We want a crystal with an effective hole mass of 0.553 mₑ, give or take 0.040 mₑ, from a set of 15 crystals that contain scandium. Each candidate gets its own PBEsol calculation in VASP 6.6.1. For reference, the table below gives the band gap of the candidates, taken from earlier calculations.

\begin{tabular}{lrr}
\hline
candidate & structure & band gap (eV) \\
\hline
ScSbSe3 & R3m & 0.718 \\
NaScO2 & I4\_1/amd & 3.470 \\
Sc2Al3InN6 & Amm2 & 1.488 \\
LaLuScAlO6 & R3 & 3.781 \\
Sc2ZnSiO6 & P-6m2 & 0.615 \\
ScBN2 & R3m & 2.458 \\
YSc2Ga3N6 & C2 & 1.353 \\
Y3Sc2InN6 & P-3m1 & 0.409 \\
Sc5InN6 & Cm & 1.042 \\
Sc2AlGaN4 & C2/m & 1.031 \\
ScTaVAlO8 & I-4 & 1.994 \\
ScIn3B2N6 & Cm & 0.505 \\
La3YSc4O12 & Im-3m & 2.598 \\
ScAlBi2O6 & I4/m & 1.149 \\
ScAl2In2N5 & I-4m2 & 1.121 \\
\hline
\end{tabular}

Among crystals that contain scandium, a larger band gap has mostly gone with a larger effective hole mass in earlier results. That guides the choice here.

For ScIn3B2N6, the first candidate, the calculation gives 0.318 mₑ. The last result sits below the target. Next comes Sc2AlGaN4, with its larger band gap of 1.031 eV, and it gives 0.578 mₑ. This crystal meets the target, and we stop.